Which of 12 films with (10-10) faces has an ionisation energy of 4.95 eV, within 0.07 eV? The ionisation energy is calculated with PBE in GPAW, one candidate at a time. The band gap of each candidate is known from earlier calculations:

| candidate | crystal structure | film | band gap (eV) |
|---|---|---|---|
| AlN(10-10) | wurtzite | 10.9 Å | 2.624 |
| Si3Sn(10-10) | P-3m1 | 3.5 Å, H-capped | 1.136 |
| Cd6Te5Se(10-10) | P31m | 6.9 Å | 1.669 |
| ZnTe(10-10) | wurtzite | 7.5 Å | 1.737 |
| InSb(10-10) | wurtzite | 12.1 Å | 0.484 |
| AlGa5N6(10-10) | P31m | 14.4 Å | 1.961 |
| VGaC2(10-10) | P6_3mc | 14.3 Å | 0.247 |
| BaLiBi(10-10) | P-62m | 21.8 Å | 0.467 |
| LiZnSb(10-10) | P6_3mc | 15.5 Å | 0.341 |
| Mg2Zn3SnSe3S3(10-10) | P31m | 6.0 Å | 1.367 |
| GaInBiI(10-10) | P6_3mc | 13.2 Å | 0.294 |
| AlSb(10-10) | wurtzite | 7.6 Å | 1.100 |

In films with (10-10) faces, as earlier results show, the ionisation energy mostly rises with the band gap: a larger band gap goes with a higher ionisation energy. This guides the search.

First comes ZnTe(10-10), with an ionisation energy of 5.27 eV.

The value lies above the target, so the next candidate needs a smaller band gap. Mg2Zn3SnSe3S3(10-10), with 1.367 eV, gives 4.96 eV.

This crystal meets the target, which ends the search after two runs.